This section looks for a formation energy of -1.42 eV/atom among 9 crystals of space group I4mm, with a tolerance of 0.10 eV/atom. Calculations use r2SCAN in VASP 6.6.1 and are done one by one.

The table below lists the mean nearest-neighbour distance of each candidate from earlier calculations.

| candidate | mean nearest-neighbour distance (Å) |
|---|---|
| CrW3O12 | 1.779 |
| BaTi2PbO6 | 2.041 |
| Sr3HfGeO7 | 2.101 |
| LaScCdO4 | 2.029 |
| Ti3NbMoN5 | 2.116 |
| MoSiGe | 2.616 |
| SrPd2BiP | 2.674 |
| SrNi2BiP | 2.497 |
| SrPt2BiP | 2.666 |

Earlier results for crystals of space group I4mm show that those with a larger mean nearest-neighbour distance mostly have a higher formation energy. This guides the choice.

We start with LaScCdO4, which gives -2.48 eV/atom. The result falls short of the target. We move to SrNi2BiP, with a larger mean nearest-neighbour distance of 2.497 Å, and get -0.57 eV/atom. To bring the value down, a crystal with a smaller mean nearest-neighbour distance is chosen. This is Ti3NbMoN5 (2.116 Å), which gives -1.46 eV/atom. This crystal is the one that was looked for.